Searching among films with (11-20) faces that contain oxygen for a target electron affinity

We want a crystal with an electron affinity of 4.47 eV, within 0.20 eV, from a list of 13 films with (11-20) faces that contain oxygen. Method: LDA, program: GPAW, one candidate per run. From earlier calculations we already know the band gap for every candidate. Here they are:

```
candidate,crystal structure,film,band gap (eV)
KScO2(11-20),R-3m,7.9 Å,2.67
NaLaO2(11-20),R-3m,7.2 Å,2.45
MgSnO3(11-20),R-3,10.5 Å,1.41
InCuO2(11-20),P6_3/mmc,6.6 Å,0.40
CaZrO3(11-20),P3m1,3.5 Å,3.65
NaCNO(11-20),R3m,5.2 Å,4.41
BaSrCuBrO2(11-20),R3m,4.1 Å,1.56
ZnCdO2(11-20),R3m,10.0 Å,0.65
MgZn2CdO4(11-20),P3m1,6.5 Å,1.45
AlInO3(11-20),R3c,10.2 Å,1.92
MgGeO3(11-20),R-3,7.4 Å,2.71
RbScO2(11-20),R-3m,4.8 Å,2.09
MgZn3O4(11-20),P3m1,4.8 Å,1.87
```

The choice is guided by earlier results for films with (11-20) faces that contain oxygen, where a larger band gap mostly came with a smaller electron affinity. The first run is CaZrO3(11-20), giving 2.17 eV. That falls short. Trying a smaller band gap with RbScO2(11-20) (2.09 eV) gives 1.63 eV. Not what the rule of thumb predicted: RbScO2(11-20) is further off. Band gap isn't everything here. On to the next. Since that's too low, we look for a smaller band gap. For InCuO2(11-20) the band gap is 0.40 eV, and the result is 4.61 eV. This one fits 4.47 eV within the tolerance, so the search ends here after three runs.